Sought is the strain along [100] under uniaxial stress that brings the volume per atom of NaSc2AuO4 (C2/m) to 14.28 Å³, to within 0.01 Å³, as calculated with PBE in VASP 6.6.1. At settings other than -2.4, -1.6, -0.8 and 0 %, no runs are possible.

To begin, 0 % is tried, giving 14.35 Å³. Here the value is too high. It is known that stretching a crystal usually gives it more volume, so −0.8 % is chosen next. The run gives 14.31 Å³. The straight line through the last two points meets the target near −1.40 %. Next, then, is −1.6 %, with 14.26 Å³. As the target of 14.28 Å³ sits between the results of the neighbouring settings −1.6 % and −0.8 % and neither is within the tolerance, no setting fits. −1.6 % is the closer of the two, at 14.26 Å³. Drawing a straight line between the two results, the target would be met at about −1.28 %.

All runs described above are listed below in the order in which they were made.

| strain (%) | volume per atom (Å³) |
|---|---|
| 0 | 14.35 |
| −0.8 | 14.31 |
| −1.6 | 14.26 |